Which share of Cu replaced by Co brings the net spin moment per atom of Cu (fcc) to 1.036 μB, give or take 0.090 μB? The calculations below, done with PBEsol in Quantum ESPRESSO, settle it. Before these runs, all structures were relaxed with PBE. Runs were only possible at 25, 50, 75 and 100 %, so the answer is limited to those points.

Starting at 50 %, the result is 0.881 μB. The result falls short, but one point can't tell which way to move. At 75 %, the second run gives 1.323 μB. Since 50 % and 75 % are adjacent settings and their results straddle 1.036 μB without either landing within tolerance, there is nothing more to try. The nearest is 50 %, giving 0.881 μB. Drawing a straight line between the two gives about 59 %.